We want the biaxial strain in the (0001) plane at which the volume per atom of MgCdGeSnO6 (R3) comes to 11.22 Å³, give or take 0.04 Å³. Calculations with PET-OMat-S in UPET 0.3.1 should tell us. The choice is restricted to the settings we can actually run, which are -3, -1.5, 0, +1.5 and +3 %.

The first run, at 0 %, gives 11.41 Å³. So far the result is too high. We know that stretching a crystal usually gives it more volume, so that points to -3 % as the next setting. It gives 11.01 Å³.

The straight line through the two most recent runs hits the target around -1.4 %. At -1.5 %, the nearest available setting, we get 11.20 Å³. Good enough: it is inside the tolerance band around 11.22 Å³, so no further runs are needed.